**Dependence of the lattice parameter a of Al2O3 (C2/m) on share of O replaced by N**

The aim is the share of O replaced by N giving Al2O3 (C2/m) a lattice parameter a of 12.127 Å, within 0.020 Å, found by PBEsol calculations in VASP. Values exist only at 0, 5.56, 8.33 and 16.67 %, with no intermediate settings.

At 5.56 % the result is 11.922 Å. The result falls short of the target, and a single run fixes no direction, so a trial at 16.67 % is made, giving 12.135 Å.

As this lies within the tolerance, no further runs are needed. The search took two runs. The exact target of 12.127 Å corresponds, by interpolation, to about 16.25 %.